## Shear strain between [110] and [001] and the minimum direct gap of SiC (zinc blende)

Using VASP with HSE06, runs for SiC (zinc blende) at different values of shear strain between [110] and [001] are made until the minimum direct gap comes within 0.02 eV of 5.55 eV. Only 0, +1.5, +3 and +4.5 % are available as settings for the runs.

Run 1, at 0 %, comes out at 5.77 eV. With the starting run at the edge of the range and its value too high, all remaining candidates lie on one side. Result for +1.5 %: 5.66 eV. From the last two runs, a linear estimate gives roughly +3.0 %. The closest setting that can be run is +3 %, and it yields 5.54 eV. That is within tolerance, so the search stops here.